We search 10 crystals with the rock-salt structure for a volume per atom of 29.3 Å³, within 0.8 Å³, calculating one candidate at a time with vdW-DF-cx in SIESTA. Each candidate's mean atomic mass is known beforehand and is given here.

```
candidate  mean atomic mass (u)
NbN                        53.5
TaN                        97.5
NaH                        12.0
LuS                       103.5
SnO                        67.4
YBi                       148.9
PbSe                      143.1
TaC                        96.5
VN                         32.5
AlTe                       77.3
```

Among crystals with the rock-salt structure, a higher mean atomic mass has mostly gone with a larger volume per atom in earlier results, and the search uses this as a guide.

A first calculation for NaH gives 14.5 Å³. Being below the target, this calls for a higher mean atomic mass. TaN, at 97.5 u, gives 10.6 Å³. TaN does not follow the expected trend: its result moved away from the target. Other factors besides the mean atomic mass matter, and further candidates are calculated. Being below the target, this calls for a higher mean atomic mass. PbSe, at 143.1 u, gives 29.4 Å³. The crystal matches the target value 29.3 Å³ within the tolerance, which ends the search.